The task is to find the strain along [001] under uniaxial stress at which LaRu4P12 (Im-3) has a volume per atom of 15.456 Å³, within 0.008 Å³. The calculations use r2SCAN+D3(BJ)-ATM in the unnamed plane-wave code. Results can be obtained at -1, -0.5, 0, +0.5 and +1 % only.

A first calculation at 0 % yields 15.391 Å³. So far the value is too low. It is known that stretching a crystal usually gives it more volume. This points to +1 % as the next setting. The result is 15.471 Å³. Since the target falls between the values at 0 % and +1 %, a run at +0.5 % follows. It gives 15.431 Å³. No setting meets the target. The target 15.456 Å³ falls between the results for +0.5 % and +1 %, which are neighbours. Both miss the tolerance. The nearer one is +1 %, at 15.471 Å³. Linear interpolation gives about +0.81 %.

The runs, in the order in which they were made, are as follows.

| strain (%) | volume per atom (Å³) |
|---|---|
| 0 | 15.391 |
| 1 | 15.471 |
| 0.5 | 15.431 |